### Which of the crystals that contain indium has the wanted longitudinal speed of sound?

Which of 15 crystals that contain indium has a longitudinal speed of sound of 3.42 km/s, within 0.10 km/s? We calculate the longitudinal speed of sound with PET-OMat-S in UPET, one candidate at a time. For each candidate we already have the volume per atom from previous calculations:

| candidate | volume per atom (Å³) |
|---|---|
| GaInAs2 (P3m1) | 26.767 |
| GaIn2Sb2As (I-4m2) | 32.015 |
| GaIn5As2P4 (P1) | 26.426 |
| InBSb2 (R3m) | 25.963 |
| InCuAu2 (I4/mmm) | 17.410 |
| InAlSb2 (P-4m2) | 33.205 |
| YSc2In3N6 (Cm) | 12.839 |
| In4B4Sb5As3 (Pmm2) | 24.209 |
| InAuPd2 (P4/mmm) | 17.108 |
| Ga2In3Sb4As (Imm2) | 32.482 |
| Ga3InAsN3 (P3m1) | 15.431 |
| ScAl2InN4 (R3m) | 10.342 |
| Al2InP3 (P3m1) | 22.593 |
| AlIn2As2N (Imm2) | 21.896 |
| In5Sb3As2 (R3m) | 33.735 |

In earlier results for crystals that contain indium, the volume per atom and the longitudinal speed of sound mostly move in opposite directions, so a larger volume per atom points to a lower longitudinal speed of sound. This guides the choice.

The search starts with AlIn2As2N, which gives 4.12 km/s.

That is too high. Moving to a larger volume per atom, we take InBSb2, whose volume per atom is 25.963 Å³. Its result is 3.36 km/s.

The search ends here, as this crystal matches what we were looking for.